Tuning the density of states near the Fermi level of HfTiTaN3 (P3m1) by thickness of a film with (11-20) faces

This search aimed to find the thickness of a film with (11-20) faces that brings the density of states near the Fermi level of HfTiTaN3 (P3m1) to 0.478 states/eV per atom, within 0.004 states/eV per atom. All runs used PBE in SIESTA 5.4.2. Structure relaxation had been done in advance, with LDA. Calculations could be set up at 4.6, 6.1, 7.7 and 9.2 Å and at no other settings.

Starting at 6.1 Å, we obtained 0.530 states/eV per atom. Because the value was too high and one run gave no direction, we made a second run at 9.2 Å. It came out at 0.477 states/eV per atom. It lay within the tolerance, and the search stopped there.